The density of states near the Fermi level of films that contain titanium: a search for a target value

We have 9 films that contain titanium. We want one with a density of states near the Fermi level of 1.8 states/eV per atom, give or take 0.1 states/eV per atom. Each candidate is calculated in turn, using PBEsol in VASP. From earlier calculations, we have the following values of mean nearest-neighbour distance.

```
candidate       crystal structure    film  mean nearest-neighbour distance (Å)
ZrTiN2(110)                P4/mmm   6.6 Å                               2.1345
TiPd3(111)             Cu3Au type   6.7 Å                               2.6633
Ti3Sn(001)                   Cmcm   7.0 Å                               2.7803
TiNi3(111)             Cu3Au type   6.2 Å                               2.4742
Ti2AlC(11-20)            P6_3/mmc   7.6 Å                               2.2076
TiTaO4(010)                  Cmmm  13.5 Å                               1.9603
TiTaAl4(010)                 Amm2   3.9 Å                               2.7319
Zr2HfTiN2(010)               Amm2   7.6 Å                               2.1475
YTiGe(100)                 P4/nmm   4.0 Å                               2.6841
```

We can use a trend seen in films that contain titanium. Those with a larger mean nearest-neighbour distance mostly have a higher density of states near the Fermi level.

1. Our first calculation is for TiTaO4(010). It gives 0.4 states/eV per atom.
2. With the result below the target, the search moved to Ti3Sn(001), whose mean nearest-neighbour distance is larger at 2.7803 Å, and obtained 1.8 states/eV per atom.

So this is the crystal that matches the target of 1.8 states/eV per atom. The search ends.